**Search over pressure for a target lattice parameter c in MoN2 (P6_3/mmc)**

The aim is to find the pressure for which MoN2 (P6_3/mmc) has a lattice parameter c of 7.6563 Å, with a tolerance of 0.0040 Å. Each run is a calculation with r2SCAN in VASP. Keep in mind that runs exist for 0, 5, 10, 15 and 20 GPa only.

The first run, at 10 GPa, gives 7.6874 Å. Given that the value is too high and that pressure usually shortens the lattice parameters, the appropriate next setting is 15 GPa. It yields 7.6705 Å. A straight line through the last two runs reaches the target at about 19.2 GPa. The nearest setting available is 20 GPa, which gives 7.6546 Å. The target is reached at 20 GPa, where the value is 7.6546 Å. That took three runs altogether.